Which of 17 crystals that contain silicon has an estimated Vickers hardness of 17.2 GPa, within 0.5 GPa? We calculate the estimated Vickers hardness for one candidate at a time with PBEsol in GPAW 26.7.0. The table lists the bulk modulus of each candidate from earlier calculations.

| candidate | structure | bulk modulus (GPa) |
|---|---|---|
| SiSn | zinc blende | 62.1 |
| Si9GeSn2 | P31m | 79.7 |
| Si2GeC | I-42d | 133.6 |
| Si5Sn3 | Cmm2 | 68.0 |
| Si3Ge4Sn | P-43m | 72.8 |
| Si3GeC2 | Cmc2_1 | 157.4 |
| Si3Sn5 | P-43m | 55.3 |
| SiGe | zinc blende | 81.7 |
| Si7GeC8 | F-43m | 217.9 |
| SiGe | Imm2 | 81.8 |
| Si4GeSn | I-4m2 | 77.9 |
| Si2Ge3Sn | Imm2 | 70.8 |
| Si2Sn | I-4m2 | 70.9 |
| SiGe3Sn2 | P3m1 | 59.9 |
| Si9Ge | I-4 | 91.4 |
| Si4GeC3 | P-43m | 163.1 |
| Si7Ge | P-43m | 90.7 |

For crystals that contain silicon, earlier results link the two properties. Those with a higher bulk modulus mostly have a higher estimated Vickers hardness. The next candidate is chosen on this basis. The search begins with Si7GeC8, which gives 27.1 GPa. The result is above the target. Next is Si2GeC, whose bulk modulus is lower, at 133.6 GPa. It gives 14.3 GPa. A straight line through the last two results points to a bulk modulus of about 152.7 GPa. So Si3GeC2, with 157.4 GPa, is next. This gives 17.3 GPa. This crystal meets the target of 17.2 GPa. The search ends here.